# Na3Sb (Pmm2): finding the pressure that gives a chosen volume per atom

The question is which pressure gives Na3Sb (Pmm2) a volume per atom of 25.87 Å³, to within 0.20 Å³. I answered it with PBEsol calculations in VASP 6.6.1. Runs are only available at 0, 1, 2 and 4 GPa.

At 0 GPa the result is 27.69 Å³.

Since pressure lowers the volume per atom and the value so far is too high, 1 GPa is the next setting to try. It gives 26.44 Å³.

That moved the right way but too little. At 2 GPa I get 25.43 Å³.

1 GPa and 2 GPa sit next to each other and their results straddle 25.87 Å³, but both fall outside the tolerance. The nearer one is 2 GPa, at 25.43 Å³. A linear estimate between them gives roughly 1.6 GPa.